## The elastic constant C13 of crystals of space group P-6m2 that contain molybdenum and the choice of a crystal

The task is to find which of 13 crystals of space group P-6m2 that contain molybdenum has an elastic constant C13 of 152 GPa, within 5 GPa. The elastic constant C13 is calculated with MACE-MPA-0 in MACE, one candidate at a time. The table below lists the mean nearest-neighbour distance of each candidate, as known from earlier calculations.

\begin{tabular}{lr}
\hline
candidate & mean nearest-neighbour distance (Å) \\
\hline
RuMoCN & 2.1676 \\
La2MoN2O2 & 2.2927 \\
VCrMo2N4 & 2.0902 \\
Nb2MoCN2 & 2.2079 \\
MnMoN2 & 2.0973 \\
TiCo6Mo & 2.4927 \\
Ni6WMo & 2.5618 \\
Mo2AsP & 2.4610 \\
VMoAs2 & 2.5207 \\
Nb4MoC2N3 & 2.2180 \\
VMo2N3 & 2.1360 \\
NbCrMo2N4 & 2.1509 \\
TaCrMo2N4 & 2.1496 \\
\hline
\end{tabular}

In earlier results for crystals of space group P-6m2 that contain molybdenum, the crystals whose mean nearest-neighbour distance is larger mostly have an elastic constant C13 that is lower. This trend guides the choice.

The search starts with NbCrMo2N4. Its elastic constant C13 is 240 GPa. The result lies above the target. We therefore turn to a crystal with a larger mean nearest-neighbour distance, namely TiCo6Mo (2.4927 Å), and obtain 115 GPa. Too low. Following the rule of thumb, we choose Mo2AsP, whose mean nearest-neighbour distance of 2.4610 Å is smaller, and find 160 GPa. At this point the search ends without a match. The results so far, together with the rule that guided the search, indicate that the crystal we want should have a mean nearest-neighbour distance between 2.4610 Å and 2.4927 Å. None of the untried candidates falls in that range. The closest result came from Mo2AsP, at 160 GPa.